**Finding the biaxial strain in the (10-10) plane at which BaSi2 (CdI2 type) reaches a chosen volume per atom**

In this example we ask at which biaxial strain in the (10-10) plane the volume per atom of BaSi2 (CdI2 type) reaches 23.9 Å³, within 0.1 Å³. We answer the question with calculations using PBEsol in the unnamed code. Only the settings -1.5, -0.75, 0, +0.75 and +1.5 % are available for the calculations.

We begin at -0.75 % and obtain 24.1 Å³.

The value so far is too high. We know that stretching a crystal usually gives it more volume, so the next setting to try is -1.5 %. It gives 23.9 Å³.

The result meets the target of 23.9 Å³ within the tolerance, and no further runs are needed.